Bi2Se3 (R-3m): adjusting share of Se replaced by S to reach a prescribed band gap

At what share of Se replaced by S does Bi2Se3 (R-3m) attain a band gap of 0.380 eV, to within 0.009 eV? Calculations with vdW-DF-C09 in SIESTA 5.4.2 are used to answer this. Calculations are available only at the following settings: 0, 16.7, 50, 83.3 and 100 %.

At 50 %, the initial calculation yields 0.299 eV. The result lies below the target. To establish which way to proceed, the calculation is repeated at 83.3 %, with the result 0.349 eV. The last step brought the value closer but fell short, so the setting is advanced to 100 %. The result is 0.380 eV. This agrees with the target of 0.380 eV within the tolerance, and the search ends after three runs.